At which pressure does the basal-plane product of resistivity and mean free path of Be (hcp) reach 17.03 ×10⁻¹⁶ Ω m², within 0.03 ×10⁻¹⁶ Ω m²? We answer this with PBEsol calculations in VASP. We can run the calculation only at 0, 2.5, 5 and 10 GPa.

The search opens with a run at 0 GPa. It yields 17.23 ×10⁻¹⁶ Ω m².

An extreme setting starts the search, and its result exceeds the target. This leaves candidates on one side only. Among them, 2.5 GPa comes next and gives 17.03 ×10⁻¹⁶ Ω m².

This meets the target 17.03 ×10⁻¹⁶ Ω m² within the tolerance and ends the search after two runs.